Among 16 arsenic-doped crystals, the one sought has a substitution energy of 7.556 eV, allowing 0.300 eV. Its substitution energy is obtained candidate by candidate with HSE06 in the unnamed plane-wave code.

Each candidate's change in volume per atom, taken from earlier calculations, is shown in the following table.

<table>
<tr><th>candidate</th><th>crystal structure</th><th>defect</th><th>change in volume (%)</th></tr>
<tr><td>MgGeN2</td><td>Pna2_1</td><td>As-doped, cell of 32 atoms</td><td>5.113</td></tr>
<tr><td>TiO2</td><td>I4_1/amd</td><td>As-doped, cell of 30 atoms</td><td>6.409</td></tr>
<tr><td>Hf3Si2</td><td>P4/mbm</td><td>As-doped, cell of 30 atoms</td><td>0.111</td></tr>
<tr><td>HfN</td><td>rock salt</td><td>As-doped, cell of 54 atoms</td><td>2.516</td></tr>
<tr><td>IrGe4</td><td>P3_121</td><td>As-doped, cell of 30 atoms</td><td>-0.134</td></tr>
<tr><td>HfNi2Si2</td><td>I4/mmm</td><td>As-doped, cell of 45 atoms</td><td>0.436</td></tr>
<tr><td>Hf2Ni2Si3</td><td>Cmcm</td><td>As-doped, cell of 28 atoms</td><td>0.638</td></tr>
<tr><td>FeSi</td><td>CsCl type</td><td>As-doped, cell of 32 atoms</td><td>1.747</td></tr>
<tr><td>ScInSe2</td><td>R3m</td><td>As-doped, cell of 52 atoms</td><td>0.093</td></tr>
<tr><td>V3Ge</td><td>Pm-3n</td><td>As-doped, cell of 32 atoms</td><td>-0.396</td></tr>
<tr><td>Ti6SiGe2</td><td>P-62m</td><td>As-doped, cell of 54 atoms</td><td>0.067</td></tr>
<tr><td>Al5Mo</td><td>R-3c</td><td>As-doped, cell of 48 atoms</td><td>0.322</td></tr>
<tr><td>WSi2</td><td>P6_222</td><td>As-doped, cell of 27 atoms</td><td>1.155</td></tr>
<tr><td>TaNO</td><td>P2_1/c</td><td>As-doped, cell of 48 atoms</td><td>3.150</td></tr>
<tr><td>YN</td><td>rock salt</td><td>As-doped, cell of 54 atoms</td><td>2.431</td></tr>
<tr><td>Mg3Pb4Se4S3</td><td>R3m</td><td>As-doped, cell of 42 atoms</td><td>-0.495</td></tr>
</table>

For arsenic-doped crystals, earlier results show that the substitution energy is mostly higher where the change in volume per atom is larger. This rule guides which candidate comes next. A first calculation, for As-doped WSi2, yields 2.069 eV. The value is below the target. A candidate with a larger change in volume per atom, As-doped TiO2 at 6.409 %, gives 7.711 eV. This is the crystal the search was looking for, found after two runs.